We search 9 sheets that contain sulfur for a minimum direct gap of 2.30 eV within 0.06 eV, computing one candidate at a time with PBE+D3(BJ) in Quantum ESPRESSO 7.5. We start from known values. The next table gives the mean nearest-neighbour distance of each candidate from earlier work.

```
candidate	form	mean nearest-neighbour distance (Å)
In4Se3S	single layer	2.61
InS	parallel, S over In	2.53
GaIn3S4	single layer	2.46
GaInSeS	parallel, Se over S	2.51
Al2SeS	turned 180°, Se over S	2.38
Bi2Se2S	2 layers	2.87
Bi2S2O	2 layers	2.50
Ga2SeS	single layer	2.41
GeSn3S8	single layer	2.51
```

For sheets that contain sulfur, previous calculations show that mean nearest-neighbour distance and minimum direct gap mostly move in opposite directions. A larger mean nearest-neighbour distance thus points to a smaller minimum direct gap, and we choose accordingly.

1. First you compute GaInSeS and get 1.18 eV.
2. Since the value falls short of the target, Ga2SeS comes next, with a smaller mean nearest-neighbour distance of 2.41 Å. It gives 2.30 eV.

The value is close enough to 2.30 eV, so this crystal is the answer.